TaMnGe4 (C2/m): strain along [010] under uniaxial stress required for a given density

Problem: at which strain along [010] under uniaxial stress does the density of TaMnGe4 (C2/m) reach 9.53 g/cm³, within 0.01 g/cm³? Calculations with PET-OMat-S in UPET answer this. Only the following settings are available for calculation: -1.2, 0, +1.2 and +2.4 %.

A first calculation at +2.4 % returns 9.37 g/cm³. The last result is too low, and stretching a crystal usually lowers its density. Accordingly, 0 % is tried next. It yields 9.49 g/cm³. The linear estimate from the last two runs is about -0.8 %. The next run is at the nearest setting, -1.2 %, and gives 9.53 g/cm³. The deviation from the target 9.53 g/cm³ is within the tolerance. The search ends here.